The exercise asked which of 12 crystals of space group I-4 had an effective hole mass of 0.431 mₑ, within 0.060 mₑ. The effective hole mass was calculated with mBJ in VASP, one candidate at a time. The calculations started from structures that had been relaxed with r2SCAN.

From earlier calculations, the band gap was available for all candidates, as shown here.

```
candidate   band gap (eV)
InTlTeS4            1.500
NaLaZrHfO6          4.156
Mg2GeSnAs4          1.439
BeCdGe2As4          0.937
Ga2CdS4             3.526
Li2AlInTe4          2.360
NaCdAgSiS4          2.827
CdAgAuSiS4          1.618
AlInAg2Te4          1.390
Mg2GeSnP4           2.321
GaIn4Sb5            0.370
Ga2CdSe4            2.553
```

For crystals of space group I-4, earlier results indicated that a larger band gap mostly went with a larger effective hole mass. We used this to choose among the candidates. For the first candidate, GaIn4Sb5, the calculation gave 0.065 mₑ. The value lay below the target, so the search moved to a larger band gap. For BeCdGe2As4, with 0.937 eV, the calculation gave 0.194 mₑ. The linear estimate from the last two runs was a band gap of about 1.979 eV. Among the crystals left, Mg2GeSnP4, at 2.321 eV, was nearest, and its calculation gave 0.423 mₑ. With the value inside the tolerance around the target of 0.431 mₑ, this crystal was the answer, found after three runs.